### Finding the strain along [11-20] under uniaxial stress at which Al2InCuO4 (P-6m2) reaches a target volume per atom

At which strain along [11-20] under uniaxial stress does the volume per atom of Al2InCuO4 (P-6m2) come to 10.71 Å³, within 0.01 Å³? This was determined from PET-MAD-S 1.6 calculations in UPET 0.3.1. Only the settings -2.25, -1.5, -0.75 and 0 % are accessible in the present set of runs.

At 0 %, the initial calculation yields 10.87 Å³. At this stage the result was too high. It is known that stretching a crystal usually gives it more volume, so -1.5 % was chosen next, giving 10.76 Å³.

From a straight line through the two most recent points, the target lies at roughly -2.18 %. At -2.25 %, the closest setting available, we obtain 10.71 Å³. This lies within the tolerance, and the search for 10.71 Å³ ended after three runs.